At which thickness of a film with (100) faces does the ionisation energy of KMgSb (P4/nmm) come to 2.818 eV, within 0.030 eV? Calculations with vdW-DF-cx in SIESTA answer this. These calculations start from structures that had already been relaxed with PBE. No values are stored for settings other than 4.8, 9.7, 14.5 and 19.4 Å.

Starting at 19.4 Å gives a value of 3.368 eV. With the first run at an extreme setting and a result above the target, there is no room to go further out. The search continues with 9.7 Å and obtains 3.268 eV.

That step moved in the right direction without reaching the target. A run at 4.8 Å, further on, gives 2.803 eV. That result is close enough to 2.818 eV, and the search stops after three runs.